# Picking out one of the crystals of space group I4/mmm by its volume per atom

The search covers 10 crystals of space group I4/mmm, looking for a volume per atom of 17.09 Å³ within 0.60 Å³, and each candidate is calculated individually with PBE in VASP.

Each candidate comes with a known mean atomic mass, listed here.

| candidate | mean atomic mass (u) |
|---|---|
| HfC3 | 54 |
| W2MoC4 | 73 |
| SiGe3Sn2 | 81 |
| AlIn2As2P | 73 |
| Cd3O2 | 74 |
| Li3Ta | 50 |
| GaB | 40 |
| Na2C | 19 |
| ZnH2I4 | 82 |
| Bi2O | 145 |

In earlier results for crystals of space group I4/mmm, those with a higher mean atomic mass have mostly had a larger volume per atom as well, and this guides the choice here.

First up is W2MoC4, with a result of 14.99 Å³. As the result lies below the target, the search continues with SiGe3Sn2, where the mean atomic mass is higher at 81 u, and obtains 26.81 Å³. Following a linear estimate based on the last two results, a mean atomic mass near 74 u should hit the target. Among the candidates left, Cd3O2 (74 u) is nearest and gives 16.71 Å³. That matches the target of 17.09 Å³, and the search ends after three runs.